Using r2SCAN in the unnamed code, we look for the biaxial strain in the (010) plane at which the in-plane stress of Mg2Zn2CdTe5 (Imm2) equals 0.6 GPa to within 0.1 GPa. Keep in mind that calculations are available only at -1.5, -0.75, +0.75 and +1.5 %, so the answer has to be one of these settings.

The calculation at −0.75 % comes out at −0.6 GPa. So far the result is too low. Recall that more stretching needs more tensile stress. Following that, we try +0.75 % next and obtain 0.6 GPa. The answer is +0.75 %: the result there, 0.6 GPa, meets the target. In total, two runs were needed.